**Screening crystals of space group I-4 by their maximum zone-centre phonon frequency without LO shift**

Here 8 crystals of space group I-4 are checked one at a time for a maximum zone-centre phonon frequency without LO shift of 803.6 cm⁻¹, to within 20.0 cm⁻¹, using SevenNet-0 in SevenNet 0.13.0. Earlier calculations give the bulk modulus for each candidate:

```
candidate,bulk modulus (GPa)
Mg2SiSnP4,64.47
Li2ZnSnS4,36.00
Mg2SiSnSb4,40.45
Zn4SiGeO8,121.60
Mg2SiSnAs4,46.25
Mg2SiSnN4,139.24
HfZn4SiO8,112.60
BeMoO4,73.21
```

Among crystals of space group I-4, a higher bulk modulus has mostly gone with a higher maximum zone-centre phonon frequency without LO shift in earlier results. That guides the choice here. For Li2ZnSnS4, the first candidate, the calculation gives 320.2 cm⁻¹. The last result sits below the target. Next comes HfZn4SiO8, with its higher bulk modulus of 112.60 GPa, and it gives 813.0 cm⁻¹. That fits the target of 803.6 cm⁻¹. The crystal is found after two runs.